A search was made among 12 crystals of space group P6_3/mmc for a Young's modulus of 60 GPa, within 9 GPa, with each candidate calculated in turn using PBE in CP2K 2026.2. Earlier calculations had already provided the volume per atom for each candidate, as shown below.

| candidate | volume per atom (Å³) |
|---|---|
| HfC | 14.557 |
| Hf2SN2 | 14.181 |
| Al | 16.479 |
| LaMoGe3 | 20.433 |
| Ti2AlN | 13.238 |
| C | 5.736 |
| AlN | 9.920 |
| YN | 17.296 |
| YP | 27.975 |
| Cu | 12.186 |
| LaLuO3 | 16.495 |
| ScN | 13.516 |

Among crystals of space group P6_3/mmc, a larger volume per atom had been found mostly to go with a lower Young's modulus in earlier results. The search made use of this trend. The search began with LaLuO3, which gave a Young's modulus of 154 GPa. As the value exceeded the target, the next candidate was YN, whose volume per atom was larger at 17.296 Å³. The result was 138 GPa. Being too high, the result led to the choice of LaMoGe3, a crystal with a larger volume per atom of 20.433 Å³, which yielded 160 GPa. Contrary to the rule of thumb, the calculation for LaMoGe3 led away from the target. The volume per atom was therefore not a complete guide. To lower the result, a candidate with a larger volume per atom was selected, namely YP (27.975 Å³). It gave 56 GPa. With this result the search was complete, as the crystal met the target.